## Share of Ti replaced by Sn as a control parameter for the mean nearest-neighbour distance of TiO2 (rutile)

This section determines the share of Ti replaced by Sn at which the mean nearest-neighbour distance of TiO2 (rutile) equals 2.001 Å to within 0.006 Å, using PBEsol calculations in VASP. The set of settings at which runs are possible is limited to 0, 25, 50, 75 and 100 %.

The search begins at 100 %, where the value is 2.067 Å. The search began at an extreme of the available settings. The value obtained there was too high, which leaves only settings on one side. Of these, 50 % is taken next and gives 1.967 Å. A straight line through the last two runs reaches the target at about 67 %. The nearest available setting, 75 %, gives 2.003 Å. With this result inside the tolerance, the search ends.